# Solution: a crystal among crystals that contain titanium with a set formation energy

We search 11 crystals that contain titanium for a formation energy of -0.49 eV/atom, allowing 0.09 eV/atom. The candidates are calculated one after another with r2SCAN+D3(BJ), using the unnamed plane-wave code.

Earlier calculations give the mean nearest-neighbour distance of each candidate, as listed in the table below.

| candidate | structure | mean nearest-neighbour distance (Å) |
|---|---|---|
| Ti4Al5Ag | P4/mmm | 2.8012 |
| TiWO5 | I4mm | 1.8396 |
| TiZnO3 | C2/m | 1.9153 |
| TiSn2Se2S4 | C2/m | 2.5329 |
| TiSnSe2S2 | P3m1 | 2.5422 |
| ZrTiSe3S3 | Pm | 2.3857 |
| HfTi3Si4 | Pmmm | 2.6206 |
| LiTi4CuAg2 | P4mm | 2.7162 |
| ZrTiSe2S2 | P2_1/m | 2.5002 |
| HfTiO4 | I4_1md | 1.9658 |
| HfTiSi3Ge | C2 | 2.5873 |

Among crystals that contain titanium, a larger mean nearest-neighbour distance mostly goes with a higher formation energy, according to earlier results. We use this to choose the next candidate. Our first choice is Ti4Al5Ag, and its formation energy is -0.39 eV/atom. The result is above the target. We therefore turn to a crystal with a smaller mean nearest-neighbour distance, namely LiTi4CuAg2 (2.7162 Å), and obtain -0.03 eV/atom. With LiTi4CuAg2, the value moved away from the target instead of towards it. This shows that the mean nearest-neighbour distance does not settle the matter alone, and the search continues. To bring the value down, we pick a crystal whose mean nearest-neighbour distance is smaller: HfTiSi3Ge, at 2.5873 Å. The result is -0.50 eV/atom. No further crystals need to be checked, since this one is within the tolerance of the target.